Matching a target bulk modulus among crystals of space group Imma

Target: a bulk modulus of 126 GPa, within 7 GPa. Candidates: 17 crystals of space group Imma. Method: PET-MAD-S 1.6 in UPET, one calculation per candidate.

The table below shows each candidate's volume per atom, as found in earlier calculations.

| candidate | volume per atom (Å³) |
|---|---|
| PtSnTe4 | 31.6 |
| ZrSnSe4 | 27.0 |
| Sc2AlInN4 | 10.9 |
| PtSnS4 | 22.4 |
| Zr2HfN4 | 13.4 |
| Hf2SnN4 | 13.1 |
| ZrHfIn2N4 | 12.4 |
| ZrSnS4 | 24.0 |
| SnSeS | 25.3 |
| TiSnS4 | 21.8 |
| LiCuAu | 15.9 |
| PdMoS4 | 19.2 |
| HfVRe | 16.5 |
| ZrAlAu | 17.9 |
| Ge2SnN4 | 11.0 |
| CdCuAg | 16.7 |
| PtSnSe4 | 25.8 |

Among crystals of space group Imma, a larger volume per atom has mostly gone with a lower bulk modulus in earlier results. That is used here to pick candidates.

For the first candidate, SnSeS, the calculated bulk modulus is 43 GPa. The result is below the target. Moving to a smaller volume per atom, we try ZrAlAu (17.9 Å³), which gives 124 GPa. This crystal meets the target, so the search is done.